This section determines the strain along [0001] under uniaxial stress at which TiS (WC type) has a maximum zone-centre phonon frequency without LO shift of 378.0 cm⁻¹, within 1.0 cm⁻¹, using PBEsol in VASP 6.6.1. At present, runs can be set up at -2, -1, 0, +1 and +2 % only.

A first run at 0 % results in 388.2 cm⁻¹.

Since the value is too high and the direction is not yet known, a second run follows at +1 %, giving 383.2 cm⁻¹.

A straight line through the last two runs reaches the target at about +2.0 %. The nearest available setting is +2 %, which gives 378.1 cm⁻¹.

That is close enough to 378.0 cm⁻¹, so the search stops after three runs.

Listed in the following table are all runs, in the order they were made.

\begin{tabular}{lr}
\hline
strain (\%) & max. phonon at Γ, no LO shift (cm⁻¹) \\
\hline
0 & 388.2 \\
1 & 383.2 \\
2 & 378.1 \\
\hline
\end{tabular}